# Looking through crystals that contain tantalum to match a required formation energy

The task was to find which of 12 crystals that contain tantalum had a formation energy of -0.1985 eV/atom, within 0.0300 eV/atom. The formation energy was calculated with PET-MAD-S 1.6 in UPET 0.3.1 for one candidate at a time.

For each candidate, the mean nearest-neighbour distance was known from earlier calculations. The values were as follows.

```
candidate	structure	mean nearest-neighbour distance (Å)
TaVMoSi6	P2	2.503
HfTa3Si2Ge2	Pm	2.541
TaMoAs2	P2_1/m	2.549
TaNbRu6	P4/mmm	2.739
TaNb6P7	R-3m	2.489
Ta2GeC	R-3m	2.331
Ta2W2Mo	I4mm	2.764
TaW3Si6Ge2	Cm	2.609
TaN	rock salt	2.197
TiTaAl6	C2/m	2.704
TaNbGeSe	P1	2.616
Ca2YTaF12	C222	2.089
```

Earlier results showed a trend for crystals that contain tantalum: those with a larger mean nearest-neighbour distance mostly had a higher formation energy. This guided which candidate was tried.

The first candidate was HfTa3Si2Ge2, with a calculated formation energy of -0.3974 eV/atom. Since the result was below the target, I moved to a larger mean nearest-neighbour distance and took TaW3Si6Ge2 (2.609 Å). This gave -0.2041 eV/atom. The result was within the tolerance, so this crystal was the one looked for.